I wanted one of 12 point defects in crystals that contain selenium with a change in volume per atom of -1.1 %, within 0.1 %. The candidates were calculated one by one with vdW-DF-C09 in SIESTA.

These are the distance to the site's neighbours values from earlier calculations, one per candidate:

| candidate | crystal structure | defect | mean distance to neighbours (Å) |
|---|---|---|---|
| NbWSe2S2 | P-6m2 | 12.5% As | 2.67 |
| Mo2SeS3 | P3m1 | 16.7% P | 2.44 |
| WMoSe3S | P3m1 | As-doped, −2% biaxial strain in the (0001) plane, cell of 24 atoms | 2.56 |
| W4Te3Se2S3 | Pm | 25% Sb | 2.86 |
| NbWTeSe3 | Pm | 8.33% P | 2.45 |
| Pb2SeS | R-3m | 14.3% P | 2.92 |
| Mo2TeSe2S | P3m1 | 12.5% Br | 2.66 |
| MgZnSe2 | P6_3mc | 12.5% Sb | 2.85 |
| W2TeSe2S | P3m1 | 25% Br | 2.73 |
| Mo2TeSeS2 | P3m1 | I-doped, cell of 24 atoms | 2.79 |
| In4Se3S | P3m1 | 8.33% Br | 2.89 |
| Sn2TeSeS2 | P3m1 | In-doped, cell of 24 atoms | 2.72 |

Earlier results for point defects in crystals that contain selenium show that a larger distance to the site's neighbours mostly goes with a larger change in volume per atom, so that's a useful guide for picking the next candidate.

The first candidate is Mo2TeSe2S with 12.5% Br, and its change in volume per atom comes out at 0.5 %. That's too high, so next is a crystal with a smaller distance to the site's neighbours: Mo2SeS3 with 16.7% P, at 2.44 Å. It gives -1.1 %. This crystal fits -1.1 %, which means the search is over after two runs.